For LiMnF3 (R-3), the biaxial strain in the (11-20) plane is sought at which the volume per atom comes to 10.83 Å³, with a tolerance of 0.01 Å³. The runs are r2SCAN calculations performed in VASP. Runs can be performed at -1.5, -1, -0.5 and 0 % and at no other settings.

The first run, at 0 %, gives 10.94 Å³.

The current value is too high. It is known that stretching a crystal usually gives it more volume. The search therefore moves to −1 %, which yields 10.83 Å³. This value meets the target of 10.83 Å³ within the tolerance, and no further run is needed.